Search among crystals of space group P2/m that contain tellurium for a target formation energy

This section searches 10 crystals of space group P2/m that contain tellurium for a formation energy of −0.70 eV/atom, within 0.02 eV/atom. Each candidate is calculated in turn with MACE-MPA-0 in MACE 0.3.16. Previous calculations provide the volume per atom of all candidates. The table below lists them.

| candidate | volume per atom (Å³) |
|---|---|
| HgSnPb2Te4 | 33.0 |
| Co3PdTe4 | 19.0 |
| HfWTe2Se2 | 25.9 |
| Zr2HfSnTe8 | 35.0 |
| Co3NiTe4 | 18.0 |
| Co3PtTe4 | 19.1 |
| Ge4Te2SeS | 24.1 |
| Sn4Te2SeS | 29.5 |
| MgSnPb2Te4 | 32.6 |
| BeSnPb2Te4 | 31.0 |

For crystals of space group P2/m that contain tellurium, earlier results link volume per atom and formation energy. A higher value of one mostly comes with a lower value of the other. The choice of candidates follows this. The first candidate is Ge4Te2SeS. Its formation energy comes out as −0.14 eV/atom. The result is too high. So the search turns to a larger volume per atom. The choice is Zr2HfSnTe8, at 35.0 Å³. Its result is −0.69 eV/atom. The target of −0.70 eV/atom is reached within the tolerance. This crystal is the answer, found after two runs.